This run series determines the pressure at which the volume per atom of ZnGeP2 (chalcopyrite) reaches 16.7 Å³, within 0.2 Å³. Each run is an r2SCAN calculation in the unnamed code. Only the settings -2, -1, 0, 0.9, 2.1, 4.5, 9, 15, 22.5 and 30 GPa are available for runs.

The first run is at 9 GPa. It gives 18.2 Å³. The current value is too high. It is known that pressure lowers the volume per atom. The search therefore moves to 30 GPa, which gives 16.0 Å³. The linear estimate through the two latest points is 23.32 GPa. Rounded to an available setting, this is 22.5 GPa. The calculation there gives 16.6 Å³. The result is close enough to the target. The search finishes after three runs.